At what biaxial strain in the (0001) plane does the in-plane stress of MgCdTe2 (P3m1) reach −0.98 GPa, to within 0.10 GPa? We answer this with PBEsol calculations in VASP 6.6.1. Calculations are available only at -1.5, -0.75, +0.75 and +1.5 %, so the answer has to be one of these settings.

The first run, at −0.75 %, gives −0.51 GPa. The value so far is too high. Since more stretching needs more tensile stress, the next setting to try is −1.5 %, which gives −1.03 GPa. That is close enough to −0.98 GPa, and the search stops after two runs.